**The biaxial strain in the (0001) plane required for a target strain normal to the plane of NiSb (NiAs type)**

For NiSb (NiAs type), the biaxial strain in the (0001) plane is sought at which the strain normal to the plane comes to 1.84 % within 0.20 %. The runs use PET-OMat-S in UPET. Calculations are available only at the following settings: -1.5, -0.75, +0.75 and +1.5 %.

At -0.75 %, the first run yields 0.93 %.

It is known that a crystal that is stretched in a plane usually gets thinner across it. As the value is too low, the search moves to -1.5 % and obtains 1.86 %.

With this value inside the tolerance, the search is complete after two runs.

An interpolation between the runs gives about -1.484 % for exactly 1.84 %.